The aim is the pressure at which Al7Co2Cu3Ru2 (P4mm) has a volume per atom of 12.267 Å³ (tolerance 0.040 Å³). Runs were done with PBE in VASP. Only 0, 3, 6, 9 and 12 GPa can be run, and nothing in between.

Starting at 3 GPa gives 12.717 Å³.

The last value is too high, and pressure lowers the volume per atom. The next setting is therefore 6 GPa, with a result of 12.496 Å³.

From a linear estimate the target lies at about 9.1 GPa, so next is 9 GPa, the closest available. It gives 12.294 Å³.

That is within the tolerance of the target, so the search stops here after three runs.